Identification of a crystal with a specified net spin moment per atom among crystals of space group Immm

The net spin moment per atom of 10 crystals of space group Immm is computed candidate by candidate at the PBEsol level in VASP until a value of 0.156 μB within 0.020 μB is obtained.

For each candidate, the mean nearest-neighbour distance obtained in earlier calculations is summarised in the table below.

| candidate | mean nearest-neighbour distance (Å) |
|---|---|
| Ti2TaNbO8 | 1.989 |
| CrGe2S3 | 2.545 |
| WMoSi2O8 | 1.814 |
| Li2CuO2 | 1.933 |
| ZnCd2NiF8 | 2.038 |
| W2MoSnO8 | 1.987 |
| MnCoNi5Pt | 2.471 |
| Co2Cu3 | 2.437 |
| Ru3SiO8 | 1.851 |
| Hf3VO8 | 1.988 |

Earlier results for crystals of space group Immm show that a larger mean nearest-neighbour distance mostly goes with a larger net spin moment per atom, and this trend is used to guide the choice of candidates.

Ti2TaNbO8 is calculated first and gives 0.080 μB. A larger mean nearest-neighbour distance is sought next because the value is too low, and ZnCd2NiF8, with a mean nearest-neighbour distance of 2.038 Å, gives 0.167 μB. ZnCd2NiF8 meets the target of 0.156 μB with 0.167 μB, after two runs.